I look among 12 crystals of space group C222 for one with an effective electron mass of 0.32 mₑ within 0.03 mₑ, calculating each candidate in turn with PBE in CP2K 2026.2. For each candidate, the band gap is available from earlier calculations:

```
candidate     band gap (eV)
YSc4Ga2InN8            1.17
HfGe2SnO8              1.63
GePb2O6                0.60
TiC2O6                 2.67
Zr3HfO8                4.00
Zr2GeO6                4.46
MgZn4CdSe2S4           1.56
Zr2HfSnO8              3.71
GeC2O6                 3.88
Si2CO6                 6.74
ZrGe2O6                3.93
Si2SnO6                3.18
```

In earlier results for crystals of space group C222, the effective electron mass mostly rises with the band gap, so a larger band gap points to a larger effective electron mass. I picked candidates on that basis.

Starting with MgZn4CdSe2S4, I obtain an effective electron mass of 0.15 mₑ. The result is too low. I move to a larger band gap and try TiC2O6 (2.67 eV), which gives 1.94 mₑ. From a straight line through the last two points, the target should lie at a band gap of about 1.67 eV. Among the remaining crystals, HfGe2SnO8 at 1.63 eV is closest. It gives 0.32 mₑ. With this result, the search is complete. This is the crystal I was after.